The question here is which of 8 crystals of space group Im-3 that contain antimony has a mean nearest-neighbour distance of 2.699 Å, within 0.006 Å. The mean nearest-neighbour distance is calculated with MACE-MPA-0 in MACE, for one candidate at a time. The table below lists the mean atomic mass, already known, for each of the candidates.

```
candidate  mean atomic mass (u)
CoSb3                     106.1
LaFe4Sb12                 107.3
EuOs4Sb12                 139.6
FeSb3                     105.3
CaOs4Sb12                 133.1
NiSb3                     106.0
RhSb3                     117.0
LaOs4Sb12                 138.9
```

The candidates are chosen with a rule drawn from earlier results for crystals of space group Im-3 that contain antimony, in which those with a higher mean atomic mass have mostly shown a larger mean nearest-neighbour distance.

A first calculation, for NiSb3, gives 2.589 Å.

As the last result is too low, we move to CaOs4Sb12, whose mean atomic mass is higher at 133.1 u, and obtain 2.692 Å.

The last two results, read as a straight line, place the target at a mean atomic mass of about 134.9 u. This points to LaOs4Sb12, the nearest of the remaining candidates at 138.9 u, which gives 2.697 Å.

LaOs4Sb12 meets the target with 2.697 Å, after three runs in all.